The question here is which of 13 crystals of space group R-3c that contain oxygen has a volume per atom of 16.8 Å³, within 0.2 Å³. We calculate the volume per atom one candidate at a time with PBE in GPAW 26.7.0.

The mean atomic mass is known for each crystal on the list:

```
candidate  mean atomic mass (u)
In2O3                     55.53
BaMgC2O6                  28.17
NaSr3SbO6                 45.78
Ga2O3                     37.49
YAlO3                     32.78
Tl2O3                     91.35
Al2O3                     20.39
Ti2O3                     28.75
TlFeO3                    61.64
TaAgO3                    67.36
Cr2O3                     30.40
Bi2O3                     93.19
GaBO3                     25.71
```

Earlier results for crystals of space group R-3c that contain oxygen show that those with a higher mean atomic mass mostly have a larger volume per atom, and we use this to guide the choice. Our first choice is In2O3, and we get 13.2 Å³. This is below the target. The next crystal is Tl2O3, whose mean atomic mass of 91.35 u is higher. It gives 14.9 Å³. With the value below the target, Bi2O3 is tried next for its higher mean atomic mass of 93.19 u. The result is 16.8 Å³. That settles it: this is the crystal we were looking for, found after three runs.